I looked for a crystal among 12 films with (11-20) faces that contain sulfur with an ionisation energy of 6.246 eV, within 0.060 eV, calculating the ionisation energy for one candidate at a time with PBEsol in Quantum ESPRESSO.

Earlier calculations provide the mean nearest-neighbour distance for each candidate, as listed in the following table.

```
candidate	crystal structure	film	mean nearest-neighbour distance (Å)
Zn3BeSeS3(11-20)	R3m	3.8 Å	2.172
Zn4HgS5(11-20)	R3m	5.8 Å	2.289
In2CS(11-20)	R3m	7.6 Å	2.231
Pb2SeS(11-20)	P3m1	6.3 Å	2.680
SnPb4Te3S2(11-20)	R-3m	4.4 Å	2.835
CdPb3S4(11-20)	R-3m	10.2 Å	2.658
Cd2SeS(11-20)	R-3m	7.8 Å	2.574
CdZnS2(11-20)	P3m1	3.9 Å	2.295
Na2BiSbS4(11-20)	–	8 Å, Sb at the surface	2.585
Pb5SeS4(11-20)	R-3m	8.4 Å	2.737
InAgSeS(11-20)	R3m	3.8 Å	2.368
CdHgTeS(11-20)	P3m1	8.7 Å	2.559
```

I picked the next candidate using a trend seen in earlier results for films with (11-20) faces that contain sulfur, where those with a larger mean nearest-neighbour distance mostly have a lower ionisation energy. Starting with CdHgTeS(11-20), I obtain 5.480 eV. Because this is too low, I picked CdZnS2(11-20) next, with a smaller mean nearest-neighbour distance (2.295 Å). The calculation yields 6.257 eV. With this result, the crystal meets the target value 6.246 eV, and no further candidates were needed.